Which biaxial strain in the (001) plane brings the strain normal to the plane of Si3Ge2 (C2/m) to -0.685 %, give or take 0.100 %? The answer comes from PBEsol calculations in GPAW 26.7.0. No values are stored for settings other than -2, -1, +1 and +2 %.

Starting at -2 % gives a value of 1.333 %. The value so far is too high. Since a crystal that is stretched in a plane usually gets thinner across it, the next run uses -1 %, which gives 0.656 %. A straight line through the last two runs reaches the target at about +1.0 %. The nearest available setting is +1 %, which gives -0.634 %. With the target of -0.685 % met within the tolerance, the search ends.